Finding the biaxial strain in the (001) plane that sets the volume per atom of TiO2 (P4_2/mnm)

The target is a volume per atom of 10.43 Å³ for TiO2 (P4_2/mnm), with a tolerance of 0.01 Å³. The biaxial strain in the (001) plane is varied, and each setting is calculated with r2SCAN in the unnamed code. Only the values -1, -0.5, 0, +0.5 and +1 % can be sampled in the calculations.

The starting point is -0.5 %. It gives 10.33 Å³. The value is too low at this point. We moved to +0.5 %, since stretching a crystal usually gives it more volume. The new value is 10.47 Å³. A straight line through the last two runs reaches the target at about +0.21 %. The nearest available setting is 0 %, which gives 10.40 Å³. No setting meets the target. The settings 0 % and +0.5 % are neighbours, and the target of 10.43 Å³ lies between their results. Neither result is within the tolerance. The closest is 0 %, with 10.40 Å³. A straight line between the two results reaches the target at about +0.21 %.